It is to be found which of 15 crystals of space group Pm reaches an effective electron mass of 0.25 mₑ to within 0.03 mₑ. For this, PBE calculations in VASP are run on one candidate at a time. Relaxation of the crystal structures was carried out earlier with PBEsol. Values of minimum direct gap from earlier calculations are given below for each candidate.

```
candidate   minimum direct gap (eV)
BaSrIn2As2                    0.827
HfSiGe2O8                     1.877
Zn4TeSe2S                     0.836
Al6Sb3As2P                    0.596
La2LuAlO6                     3.499
La2LuScO6                     3.702
BaSrTi2O6                     2.227
Y2GaBN4                       1.902
HfSn2N4                       0.793
Zr2HfSiO8                     2.827
HfSiSn2O8                     1.988
HfGe2N4                       1.611
Al2GaBN4                      3.699
HfSi4GeN8                     2.901
Sc2GaBN4                      1.863
```

Earlier results for crystals of space group Pm show that those with a larger minimum direct gap mostly have a larger effective electron mass. This trend is used to guide the choice of candidates.

A first calculation was made for HfSi4GeN8, giving 0.51 mₑ.

The last result lies above the target, which points to a crystal with a smaller minimum direct gap. Sc2GaBN4, at 1.863 eV, produces 0.82 mₑ.

The result for Sc2GaBN4 moved away from the target, against the rule of thumb, so the minimum direct gap is evidently not all that counts. The search was continued. Since the result was too high, Al6Sb3As2P was chosen next for its smaller minimum direct gap of 0.596 eV. A value of 0.18 mₑ was obtained.

According to a straight line through the last two results, a minimum direct gap of about 0.735 eV is needed. The nearest remaining candidate, HfSn2N4 (0.793 eV), gave 0.23 mₑ.

The target of 0.25 mₑ is met by HfSn2N4, with 0.23 mₑ, after four runs in all.